## Finding the share of Te replaced by S that gives NbTe2 (CdI2 type) a wanted lattice parameter c

We want the lattice parameter c of NbTe2 (CdI2 type) to come to 6.8421 Å, within 0.0500 Å, by changing the share of Te replaced by S. Calculations with rev-vdW-DF2 in VASP show when it does. Keep in mind that runs can be done at 0, 50, 87.5 and 100 % and nowhere in between.

The first run, at 100 %, gives 5.8664 Å. The first result, taken at an end of the range, was too low. That leaves settings on one side only, so we go on with 87.5 %, which yields 6.0997 Å.

From the last two runs, a linear estimate puts the target at about 48 %. At 50 %, the nearest available setting, the result is 6.6129 Å. The result moved toward the target but did not reach it. Going further, to 0 %, gives 6.8162 Å. That is close enough to 6.8421 Å, so we stop.

Here are all the runs from this text, in the order they were carried out.

```
share replaced (%)   c (Å)
100                 5.8664
87.5                6.0997
50                  6.6129
0                   6.8162
```